This workflow searches 15 crystals of space group I-4 for one whose band gap equals 1.482 eV to within 0.200 eV, calculating candidates one after another with HSE06@PBE in GPAW. Before these calculations, the crystal structures had been relaxed with a different method, r2SCAN. Each candidate's mean atomic mass is already known and serves as a guide. The values are listed below.

\begin{tabular}{lr}
\hline
candidate & mean atomic mass (u) \\
\hline
ZnGa2Te4 & 102 \\
LiH2N & 6 \\
Si9Pb & 46 \\
Ga2CdSe4 & 81 \\
BeCdSn2P4 & 60 \\
AlGaCdS4 & 48 \\
AlNO4 & 17 \\
SiGeSn2O8 & 39 \\
ZnIn2Te4 & 115 \\
AlSbO4 & 35 \\
BeTeO4 & 33 \\
HfSi2SnO8 & 40 \\
HfSi5N8 & 31 \\
SrCaTaGaO6 & 47 \\
ZnAlGaSe4 & 68 \\
\hline
\end{tabular}

Since, among crystals of space group I-4, the band gap has mostly been smaller where the mean atomic mass is higher, the workflow takes this into account when choosing the next candidate. Beginning with BeTeO4, the workflow obtains a band gap of 4.738 eV. Since the result lies above the target, a crystal with a higher mean atomic mass is taken next: ZnAlGaSe4, at 68 u, which gives 2.884 eV. The linear estimate from the last two results is a mean atomic mass of about 94 u. Among those left, ZnGa2Te4 lies closest (102 u) and gives 1.802 eV. Following a straight line through the previous two results, the target should lie at a mean atomic mass near 112 u. Of the crystals not yet calculated, ZnIn2Te4 (115 u) is closest, giving 1.547 eV. The target is met by ZnIn2Te4, with 1.547 eV, and the workflow finishes after four runs.